# Searching crystals of space group P6_3/mmc for a given volume per atom

The search covers 12 crystals of space group P6_3/mmc. Target: a volume per atom of 30.66 Å³, within 0.70 Å³. Each candidate is calculated in turn, with PBEsol in VASP 6.6.1.

The mean atomic mass of all candidates is already at hand:

| candidate | mean atomic mass (u) |
|---|---|
| Mo2AlC | 58 |
| LuAlO3 | 50 |
| Cs3CuO | 96 |
| SrTl2 | 165 |
| Li2MgGa | 27 |
| RbLiSe2 | 63 |
| La3Hg | 154 |
| BaInP | 94 |
| ZrSi | 60 |
| BaMnO3 | 48 |
| MgCd2Pb | 114 |
| VCoGe | 61 |

The choice is guided by earlier results for crystals of space group P6_3/mmc. There, a higher mean atomic mass usually means a larger volume per atom.

The opening candidate, MgCd2Pb, yields 26.07 Å³. The result falls short of the target. So the search moves to a higher mean atomic mass, picking La3Hg (154 u). The result is 29.76 Å³. Fitting a straight line to the last two points gives a mean atomic mass of about 164 u. SrTl2, at 165 u, is the nearest match left. It yields 30.50 Å³. This crystal fits the requirement. No further candidates are needed.